At what biaxial strain in the (0001) plane does the volume per atom of Pd2Ge (P-62m) reach 15.54 Å³, within 0.01 Å³? Calculations with PBE in CP2K were used to find out. Calculations are available only at the following settings: -1.5, 0, +1.5 and +3 %.

At 0 %, the starting point, the result is 15.61 Å³. The value so far is too high. Since stretching a crystal usually gives it more volume, the next setting to try is -1.5 %, which gives 15.53 Å³. That is close enough to the target of 15.54 Å³, and the search ends.